## Finding the biaxial strain in the (001) plane that gives Hf2SiSnO8 (I-4m2) the band gap I want

Which biaxial strain in the (001) plane brings the band gap of Hf2SiSnO8 (I-4m2) to 6.186 eV, within 0.003 eV, can be answered with PBE0 calculations in VASP, and that is what was done here. The crystal structures were relaxed beforehand with LDA. The choice is restricted to 0, +1, +2 and +3 %, since those are the only settings at which runs can be made.

At +3 %, the first result is 6.065 eV. The first run used the setting at the very end of the range, and its result was too low, so the search continued with the settings on the only side left, beginning with +2 %. It gave 6.127 eV. A linear estimate from the last two results points to roughly +1.0 %. Running at +1 %, the nearest setting to that, gives 6.179 eV. Since the value moved the right way but fell short, 0 % comes next and gives 6.187 eV. That falls within the tolerance, so no further runs are needed. Between the runs, an interpolation puts the exact value of 6.186 eV at roughly +0.13 %.